Calculations with r2SCAN in the unnamed plane-wave code are carried out on 11 films that contain nickel, one at a time, to find one with a density of states near the Fermi level of 0.44 states/eV per atom, within 0.03 states/eV per atom. For all candidates, the mean nearest-neighbour distance has already been calculated. The values are collected below.

| candidate | crystal structure | film | mean nearest-neighbour distance (Å) |
|---|---|---|---|
| ZnBe6Ni(11-20) | R-3m | 5.5 Å | 2.21 |
| Ni3Sn(10-10) | P6_3/mmc | 13.6 Å | 2.50 |
| Al5Co2NiIr2(110) | P2/m | 5.3 Å | 2.42 |
| Ni9Si16Sn2(311) | – | 15 Å, Sn at the surface | 2.29 |
| Ni2PtRu3(100) | Pmma | 5.6 Å | 2.52 |
| Al2Ni9Si16(311) | – | 15 Å, Al at the surface | 2.28 |
| NiSi2(311) | fluorite | 19.5 Å | 2.30 |
| NiCuAgSn(010) | P2_1/m | 8.6 Å | 2.59 |
| Al4CoNiRu2(100) | I4/mmm | 4.2 Å | 2.44 |
| NiPdGe2(010) | P2_1/m | 7.0 Å | 2.35 |
| Al6NiCuPt2(11-20) | P3m1 | 8.3 Å | 2.46 |

Among films that contain nickel, a larger mean nearest-neighbour distance has mostly been found together with a higher density of states near the Fermi level in earlier results, and the search is directed accordingly.

For NiSi2(311), the first crystal considered, the calculation gives 0.23 states/eV per atom. This is too low, so a crystal with a larger mean nearest-neighbour distance is chosen next: NiPdGe2(010), with a mean nearest-neighbour distance of 2.35 Å. It gives 0.42 states/eV per atom. This is the crystal that was sought, and the search concludes here.